Task: find which of 8 crystals that contain aluminium has a transverse speed of sound of 1.68 km/s, within 0.05 km/s. The transverse speed of sound is calculated for one candidate at a time with N12 in VASP.

The mean atomic mass is available for all candidates beforehand:

```
candidate,mean atomic mass (u)
AlAgSiS4 (I-4),42
AlCd2AgSe4 (I-42m),84
Al3SbAs2 (Imm2),59
AlCd2AuSe4 (I-42m),96
Al3As2P (Imm2),44
AlAuTe2 (I-42d),120
LiAlCd2Se4 (I-42m),72
Al3BiAs2 (Imm2),73
```

Earlier results for crystals that contain aluminium indicate that those with a higher mean atomic mass mostly have a lower transverse speed of sound, and the search uses this.

The search starts with AlCd2AgSe4, whose transverse speed of sound comes out as 1.83 km/s.

To lower the result, AlCd2AuSe4 is tried, with a higher mean atomic mass of 96 u. It gives 1.66 km/s.

This crystal is the one sought, and the search ends.